# Search over strain along [1-100] under uniaxial stress for a target minimum direct gap in HfSiC2 (P3m1)

Our aim was to locate the strain along [1-100] under uniaxial stress at which HfSiC2 (P3m1) has a minimum direct gap of 1.94 eV, allowing a deviation of 0.01 eV, and we did this through a series of rSCAN calculations in VASP. Only the settings 0, +1, +2 and +3 % were available for runs, and no values between them have been computed.

At 0 %, the first calculation returned 1.65 eV. After the first run, made at an extreme of the range, came out too low, the direction of the search was fixed, and the following run at +1 % produced 1.75 eV. The last two runs, joined by a straight line, point to about +2.9 %. At +3 %, the nearest setting we could use, the calculation gave 1.94 eV. This lies within the tolerance, so the search ended here after three runs.